### Which value of the pressure gives AlH3 (R-3c) the wanted Young's modulus

At which pressure does the Young's modulus of AlH3 (R-3c) come to 115 GPa, within 6 GPa? We answered this with PBEsol calculations in Quantum ESPRESSO. Only 0, 5, 10, 15 and 20 GPa are available as settings for the runs.

A first calculation at 0 GPa yields 100 GPa. The first run, at one end of the range of settings, gave a value below the target. All remaining settings lay on one side of it. We therefore ran 5 GPa next, which gave 132 GPa. No setting met the tolerance. The target of 115 GPa lies between the results for 0 GPa and 5 GPa, which are neighbouring settings, but neither result is close enough. The closest is 0 GPa, with 100 GPa. A straight line between the two results reaches the target at about 2.3 GPa.